The volume per atom of SnS2 (CdI2 type) depends on the biaxial strain in the (0001) plane. We look for the biaxial strain in the (0001) plane at which it equals 22.264 Å³, within 0.030 Å³. All runs use PBE+D3(BJ) in VASP 6.6.1. The calculations are limited to the settings -1, -0.5, 0, +0.5 and +1 %.

Start with a run at 0 %. This gives 22.516 Å³. We have a value that is too high. It is known that stretching a crystal usually gives it more volume. That points the search toward -1 %. With -1 % we obtain 22.255 Å³. The result agrees with the target 22.264 Å³ within the tolerance. We stop after two runs.